## Among crystals that contain tantalum, one crystal with the wanted density of states near the Fermi level

Calculations with PBE in FLEUR MaX-R8.1 are made for one candidate after another, to find which of 11 crystals that contain tantalum has a density of states near the Fermi level of 0.27 states/eV per atom within 0.03 states/eV per atom. Before these calculations, the structures were relaxed with PBEsol, which is not the method used here. Each candidate's mean atomic mass is known beforehand and given in the table.

```
candidate          mean atomic mass (u)
Ti2TaC2N (P-3m1)                   52.5
HfTaSi2 (Pmmm)                    103.9
BaTaSe2 (P-6m2)                   119.1
ZrHf2TaN4 (I-4m2)                  85.6
TaCu (R-3m)                       122.2
HfTa3WC5 (Imm2)                    96.5
Ta3W (P4/mmm)                     181.7
TaW (P2_1/m)                      182.4
TiTa2VB4 (P2/m)                    63.0
ZrTaZnPd (P4mm)                   111.0
TaNbN2 (P-3m1)                     75.5
```

Earlier results for crystals that contain tantalum show that those with a higher mean atomic mass mostly have a higher density of states near the Fermi level. This guides the choice of candidates. The first candidate is TaW, whose density of states near the Fermi level comes out as 0.74 states/eV per atom. This is too high, so a crystal with a lower mean atomic mass is taken next: ZrTaZnPd, whose mean atomic mass is 111.0 u. It gives 0.98 states/eV per atom. With ZrTaZnPd, the value moved the wrong way, despite the guide. The mean atomic mass does not account for everything, and further candidates are calculated. Since the result is too high, TiTa2VB4 is chosen next for its lower mean atomic mass of 63.0 u. The result is 0.27 states/eV per atom. The crystal therefore meets the requirement, and the search stops after three runs.